For BaO2 (I4/mmm), the question is which thickness of a film with (001) faces yields an electron affinity of 2.23 eV within 0.01 eV. Calculations with PBEsol, carried out in CP2K 2026.2, provide the answer. Before these calculations, the crystal structures had been relaxed with r2SCAN. No settings other than 6.8, 10.1, 13.5 and 16.9 Å were considered in the runs.

We begin at 16.9 Å, where the calculation yields 2.26 eV.

Starting from an end setting, the search obtained a value above the target, so only settings on the opposite side remain under consideration. Of these, 10.1 Å is taken next and gives 2.19 eV.

Because the target falls between the results at 10.1 Å and 16.9 Å, the next choice is 13.5 Å, lying in between, which returns 2.23 eV.

The value falls within the tolerance, and the search stops here, having used three runs.